This search concerns SnGeSiC (Pmm2): which pressure brings its density to 6.074 g/cm³, within 0.040 g/cm³? Each run is a calculation with r2SCAN in VASP. Runs can be carried out at the following settings only: 0, 4, 8, 12 and 16 GPa.

The search begins at 0 GPa, with a result of 5.350 g/cm³. As pressure raises the density, and the present result is too low, the setting 4 GPa lies on the appropriate side. Its run gives 5.554 g/cm³. Drawing a straight line through the last two results places the target at about 14.2 GPa. The run is made at 16 GPa, the nearest setting, and gives 6.055 g/cm³. Since this is within the tolerance, the search is closed, having taken three runs in total.